The question was at which pressure the Poisson's ratio of LaCd (CsCl type) came to 0.3610, within 0.0020. This was answered by PBEsol calculations in VASP 6.6.1. Settings available for the runs: 0, 1, 2 and 3 GPa. Nothing in between could be run.

First run at 0 GPa: 0.3369. The result of the first run, made at an end of the range of settings, was too low. That left only the settings on one side. 1 GPa was tried next and gave 0.3473. From a straight line through the last two points, the target lay at about 2.3 GPa. At 2 GPa, the nearest available setting, the result was 0.3564. Since the last step had not gone far enough, the next run went further, to 3 GPa, and gave 0.3649. Neither 2 GPa nor 3 GPa gave a result within the tolerance, although the target of 0.3610 fell between them and no setting lay between the two. The nearest result was 0.3649, from 3 GPa. Interpolating linearly between them gave an estimate of about 2.5 GPa.